The aim here is to find the pressure at which the maximum zone-centre phonon frequency without LO shift of Al2O3 (R-3c) reaches 933.93 cm⁻¹, within 2.00 cm⁻¹. The calculations use rigid-ion Morse in LAMMPS 22 Jul 2025. Calculations were possible only at 0, 2, 4 and 8 GPa.

Our first run is at 0 GPa, and it comes out at 925.82 cm⁻¹. With the first run at an extreme setting and its value too low, every remaining setting lies on one side of it. Of these, we take 4 GPa next, and it gives 941.26 cm⁻¹.

A straight line through the last two runs reaches the target at about 2.1 GPa. The nearest available setting is 2 GPa, which gives 933.62 cm⁻¹. Since the result now agrees with the target within the tolerance, no further runs are needed.

The runs discussed so far are summarised below in the order in which they were performed.

```
pressure (GPa)  max. phonon at Γ, no LO shift (cm⁻¹)
0                                             925.82
4                                             941.26
2                                             933.62
```